I want the share of In replaced by Al at which GaInAs2 (P-4m2) has a density of 4.843 g/cm³, to within 0.040 g/cm³. The runs are MACE-MPA-0+D3(BJ) calculations in MACE. Runs are possible at 0, 33.3, 66.7 and 100 % only, so I have to work with those points.

I start at 0 %, which gives 5.370 g/cm³.

My first run was at one end of the range of settings, and its value came out too high. That leaves only settings on one side, so I ran 66.7 % next. It gives 4.820 g/cm³.

That is within the tolerance, so I stop here after two runs.

By interpolation between runs, I put the exact crossing of 4.843 g/cm³ at about 63.9 %.